**Search over thickness of a film with (110) faces for a target ionisation energy of CdS (zinc blende)**

Calculations with PBE0@PBE in GPAW were used to find at which thickness of a film with (110) faces the ionisation energy of CdS (zinc blende) came to 7.001 eV, within 0.004 eV. The structures used here had first been relaxed with PBE. Runs were possible only at 6.3, 10.5, 14.6 and 18.8 Å.

A first run was made at 18.8 Å, giving 7.020 eV.

The value from the first run, made at the edge of the available settings, was too high. This left settings on one side only. 14.6 Å came next and gave 7.016 eV.

The direction was right, but the target was not yet reached, so 6.3 Å came next and gave 6.937 eV.

Since the results at 6.3 Å and 14.6 Å were on either side of the target, 10.5 Å was tried next and gave 7.002 eV.

Since this lay within the tolerance, the search was complete.